Which of 13 crystals of space group P-3m1 has a mean nearest-neighbour distance of 2.422 Å, within 0.020 Å? We calculate the mean nearest-neighbour distance with LDA in GPAW 26.7.0, one candidate at a time.

For every candidate, the mean atomic mass is known in advance. Here are the values:

<table>
<tr><th>candidate</th><th>mean atomic mass (u)</th></tr>
<tr><td>BaCa2Bi2</td><td>127</td></tr>
<tr><td>SrZn2N2</td><td>49</td></tr>
<tr><td>CuPtSn2</td><td>124</td></tr>
<tr><td>BaZn2P2</td><td>66</td></tr>
<tr><td>ZrSnS4</td><td>56</td></tr>
<tr><td>WSeS</td><td>98</td></tr>
<tr><td>SiGe</td><td>50</td></tr>
<tr><td>LiCrS2</td><td>31</td></tr>
<tr><td>SiSn</td><td>73</td></tr>
<tr><td>AlAuSe2</td><td>95</td></tr>
<tr><td>NaCu2Au2P4</td><td>74</td></tr>
<tr><td>BaMg2P2</td><td>50</td></tr>
<tr><td>Ga2Ge2O5</td><td>41</td></tr>
</table>

Among crystals of space group P-3m1, earlier results show the mean nearest-neighbour distance mostly rising with the mean atomic mass: a higher mean atomic mass usually means a larger mean nearest-neighbour distance. This guides the search.

The first candidate is CuPtSn2, and its mean nearest-neighbour distance comes out as 2.635 Å.

That is too high, so the next candidate should have a lower mean atomic mass: WSeS, with 98 u. It gives 2.428 Å.

That is close enough to the target of 2.422 Å, so the search ends with this crystal after two runs.